**Finding the thickness of a film with (001) faces that gives LiAlO2 (P4_12_12) the wanted mean nearest-neighbour distance**

To find the thickness of a film with (001) faces that brings the mean nearest-neighbour distance of LiAlO2 (P4_12_12) to 1.735 Å, within a tolerance of 0.002 Å, a sequence of PBEsol calculations was run with Quantum ESPRESSO. In practice this question can only be addressed at 4.7, 6.3, 7.8 and 9.4 Å, since these are the only settings at which runs are possible.

The search begins at 9.4 Å, where the result is 1.767 Å.

A value that is too high at the very end of the range leaves only the settings on one side to be tried, and the search accordingly moved to 6.3 Å, where the result was 1.740 Å.

Since the change so far is in the right sense but too small, the calculation is repeated further along at 4.7 Å and yields 1.735 Å.

The result is therefore close enough to the target, and the search concluded after three runs.